## Searching among crystals that contain copper for a given elastic constant C12

The question is which of 10 crystals that contain copper reaches an elastic constant C12 of 69.55 GPa, within 2.00 GPa. We answer it by calculating one candidate after the other with PBE in GPAW. For each candidate, the table lists the formation energy from earlier calculations.

| candidate | structure | formation energy (eV/atom) |
|---|---|---|
| YCu | CsCl type | -0.263 |
| CuGePF | P4/mmm | -0.545 |
| GaCuSi | half-Heusler | 0.113 |
| Al3NiCu2 | P-3m1 | -0.352 |
| Al2Cu | antifluorite | -0.181 |
| Cu2Te | antifluorite | 0.093 |
| CeCuAgGe2 | I-4m2 | -0.416 |
| BaCuRuAs2 | I-4m2 | -0.492 |
| LiCu | CsCl type | 0.010 |
| AlCoCu | half-Heusler | 0.225 |

A useful guide comes from earlier results for crystals that contain copper. Those with a higher formation energy mostly have a higher elastic constant C12, so we pick candidates with this in mind.

The search opens with CeCuAgGe2. Its elastic constant C12 is 46.66 GPa. We fall short of the target, so the next candidate is Al2Cu, with a higher formation energy of -0.181 eV/atom. Its result is 65.38 GPa. The result is below the target. We therefore try LiCu, with a higher formation energy of 0.010 eV/atom, and obtain 51.62 GPa. The result for LiCu moved away from the target, against the rule of thumb, so the formation energy is not all that counts. We continue the search. Since we are below the target, we choose a crystal with a higher formation energy. AlCoCu, at 0.225 eV/atom, gives 106.99 GPa. The last two results, joined by a straight line, reach the target at a formation energy of roughly 0.080 eV/atom. Cu2Te, with 0.093 eV/atom, is the nearest candidate left, and its result is 70.84 GPa. That is close enough to the target of 69.55 GPa, so this crystal is our answer.